Among 10 crystals that contain gold, the aim is a Fermi velocity of 3.327 ×10⁵ m/s (tolerance 0.300 ×10⁵ m/s). Candidates are calculated one by one using rSCAN in VASP 6.6.1. The structures used here were obtained from an earlier relaxation with PBEsol.

Each candidate's mean atomic mass, known in advance, is given in the table.

<table>
<tr><th>candidate</th><th>structure</th><th>mean atomic mass (u)</th></tr>
<tr><td>InAu2Pd</td><td>P4/mmm</td><td>153.8</td></tr>
<tr><td>Li2AuGe</td><td>F-43m</td><td>70.9</td></tr>
<tr><td>In2Au</td><td>antifluorite</td><td>142.2</td></tr>
<tr><td>InAu</td><td>R-3m</td><td>155.9</td></tr>
<tr><td>CrAuTe2</td><td>P-3m1</td><td>126.0</td></tr>
<tr><td>Ag2AuSn</td><td>F-43m</td><td>132.9</td></tr>
<tr><td>VNiAu</td><td>Imm2</td><td>102.2</td></tr>
<tr><td>AgAu</td><td>NiAs type</td><td>152.4</td></tr>
<tr><td>AuSn</td><td>NiAs type</td><td>157.8</td></tr>
<tr><td>InAu</td><td>P4/mmm</td><td>155.9</td></tr>
</table>

Guided by earlier results for crystals that contain gold, in which the Fermi velocity is mostly higher where the mean atomic mass is higher, the search proceeds accordingly. First, InAu2Pd is calculated, yielding 7.710 ×10⁵ m/s. The result exceeds the target. We turn to VNiAu, whose mean atomic mass is lower at 102.2 u, and obtain 3.435 ×10⁵ m/s. No further candidates need to be examined, since this crystal meets the tolerance.